Worked exercise: from a list of 16 crystals that contain selenium, identify one with a band gap of 0.92 eV, give or take 0.07 eV. The calculations use PBEsol+SOC in GPAW and are done one by one. All geometries were taken from earlier relaxations with PBE. Each candidate's mean atomic mass is available in advance, and the values are set out below.

| candidate | mean atomic mass (u) |
|---|---|
| ZnSe (wurtzite) | 72.2 |
| Zn2TeSe (P-4m2) | 84.3 |
| In2SeS (Pmn2_1) | 85.2 |
| RuGeSe4 (Cmmm) | 81.6 |
| Mg2SeS (Pmn2_1) | 39.9 |
| Zn2SeS (Pmn2_1) | 60.4 |
| Cu2SeS (P3m1) | 59.5 |
| Cd2SeS (Pmn2_1) | 84.0 |
| MgZnSeS (Pmm2) | 50.2 |
| TiMoSe2 (P-3m1) | 75.4 |
| ZnCdSeS (Pmm2) | 72.2 |
| TiWSe2 (P-3m1) | 97.4 |
| Pd2TeSe (P-6m2) | 104.9 |
| Al2SeS (Pmn2_1) | 41.2 |
| GaInTeSe (P2/m) | 97.8 |
| InSe (rock salt) | 96.9 |

For crystals that contain selenium, earlier results indicate that the band gap is mostly smaller where the mean atomic mass is higher. We let this steer the search.

For the first candidate, Cd2SeS, we obtain a band gap of 0.46 eV.

To bring the value up, we move to ZnSe, whose mean atomic mass of 72.2 u is lower. Its result is 0.94 eV.

This crystal is therefore the one we wanted, found after two runs.